The search varies the pressure until the change in volume per atom of InAlN2 (P3m1) matches -2.598 % within 0.100 %, using PBEsol in VASP. Only the settings 1.5, 3, 4.5 and 6 GPa are available for this search.

The search begins at 1.5 GPa, which yields -0.907 %.

The first result, from a setting at the end of the range, lies above the target. The remaining settings all lie on one side, and the search picks 4.5 GPa from them. This run returns -2.604 %.

This meets the target of -2.598 % within the tolerance, so no further run follows.